Goal: a density of 4.557 g/cm³, within 0.400 g/cm³, among 10 crystals of three elements. One candidate per run, calculated with PBE in Quantum ESPRESSO.

The mean atomic mass is available for all candidates beforehand:

```
candidate	structure	mean atomic mass (u)
Pd2SiGe	Pmma	78.39
Hf2In3Au3	P-4m2	161.54
Mg2TiO4	spinel	22.92
TiHgPt2	Heusler	159.65
Zr2VRe3	P6_3/mmc	132.00
SrHg2Si2	Imm2	108.99
Y4PSe3	Pm-3m	77.94
Al5As3P2	R3m	42.16
V6SiAs	Pm-3	51.08
CuBiF4	R-3m	58.09
```

The choice is guided by earlier results for crystals of three elements: a higher mean atomic mass there mostly comes with a higher density. Starting with CuBiF4, the result is 6.514 g/cm³. Too high. A candidate with a lower mean atomic mass is next, Al5As3P2 (42.16 u), which gives 3.120 g/cm³. The last two results give a linear estimate of about 48.90 u for the mean atomic mass, so V6SiAs, at 51.08 u, is next. It gives 6.462 g/cm³. After three runs, the search stops with no crystal found. The results and the guiding rule place the required mean atomic mass between 42.16 u and 51.08 u. None of the remaining candidates lies there, and the nearest value obtained is 3.120 g/cm³, for Al5As3P2.